The aim is to find, among 9 crystals of space group Pmm2, a crystal whose effective electron mass comes to 0.814 mₑ within 0.020 mₑ. The effective electron mass of one candidate at a time is calculated with PBE in the unnamed code.

For each candidate, the minimum direct gap is already available from earlier calculations and is collected in the table that follows.

| candidate | minimum direct gap (eV) |
|---|---|
| ZrSnPb2O6 | 2.20 |
| Si3SnO8 | 3.09 |
| Zn2Cd2TeSe3 | 0.39 |
| HfWO5 | 1.53 |
| SrCaZr2O6 | 3.65 |
| ZrTiSn2O6 | 1.69 |
| BaSrHfPbO6 | 1.60 |
| Sr2ZrTiO6 | 2.91 |
| Zr2HfTiO8 | 2.30 |

In earlier results for crystals of space group Pmm2, a larger effective electron mass mostly appears together with a larger minimum direct gap, and the search used this relation to decide which candidates to calculate.

The search starts with ZrTiSn2O6, whose effective electron mass comes out at 0.340 mₑ. The value falls short, so Sr2ZrTiO6 is calculated next, as its minimum direct gap of 2.91 eV is larger. This gives 0.800 mₑ. That result matches the target of 0.814 mₑ, so this crystal is the one that was sought.